The question considered here is which pressure brings the lattice parameter a of S (P3_221) to 3.8452 Å, to within 0.0200 Å. It is answered by calculations in VASP 6.6.1 with PBE+D3(BJ). Runs were possible at 0, 1.5, 3 and 4.5 GPa only, and the discussion below is confined to these settings.

As a starting point, the calculation at 1.5 GPa gives 4.0921 Å.

At 3 GPa, the calculation gives 3.9491 Å. This setting was selected because the preceding value was too high and because pressure usually shortens the lattice parameters.

A linear estimate based on the last two runs places the target near 4.1 GPa. The closest setting that can be used is 4.5 GPa, and there the result is 3.8430 Å.

As this value is within the tolerance of the target, the search is concluded, having required three runs in total.